# Finding the biaxial strain in the (0001) plane that gives CsLaS2 (R-3m) a chosen density

Calculations with PBE in GPAW determine the biaxial strain in the (0001) plane that brings the density of CsLaS2 (R-3m) to 4.164 g/cm³ within 0.008 g/cm³. Of all settings, only 0, +1, +2 and +3 % can be used for runs.

At 0 % the value is 4.217 g/cm³. The value so far is too high. Since stretching a crystal usually lowers its density, the next setting is +2 %, which gives 4.110 g/cm³.

A straight line through the last two runs reaches the target at about +1.0 %. The nearest available setting, +1 %, gives 4.163 g/cm³. That matches 4.164 g/cm³ within tolerance, and the search stops here, after three runs.